Our target is a minimum direct gap of 2.244 eV for GaIn3S4 (single layer), within 0.020 eV. We vary the biaxial strain in its plane and calculate each setting with PBEsol in GPAW 26.7.0. We restrict the search to -1, -0.5, 0, +0.5 and +1 %, since these are the only settings at which a run is possible.

The first run, at +0.5 %, gives 1.975 eV. The value lies below the target. A single run gives no direction, so we add a second run at 0 %, which gives 2.068 eV. The last two runs, joined by a straight line, put the target at about -0.95 %. We take -1 % as the nearest setting and find 2.254 eV. This is within the tolerance, so the search stops here.